Adjusting the share of Cl replaced by Br to obtain a chosen density for AuCl (I4_1/amd)

The question addressed by these PBE+D3(BJ) calculations in VASP is at which share of Cl replaced by Br the density of AuCl (I4_1/amd) equals 7.815 g/cm³, within a tolerance of 0.020 g/cm³. Runs can be performed at 0, 25, 50, 75 and 100 %, and at no settings in between.

The first run, at 75 %, gives 8.137 g/cm³.

This is too high, and a single run does not show which direction to go, so a second run is made at 100 %. It gives 8.214 g/cm³.

The last step took the value further from the target, so 50 %, on the other side, is tried next, with a result of 8.049 g/cm³.

The last step went in the right direction but not far enough, so the next run is at 25 %, further on. It gives 7.937 g/cm³.

Since the change was in the right direction but too small, the next calculation goes further, to 0 %, and gives 7.807 g/cm³.

The value is close enough to the target, and the search ends after five runs.

Between the runs, the value would equal 7.815 g/cm³ exactly at roughly 1.5 %, by interpolation.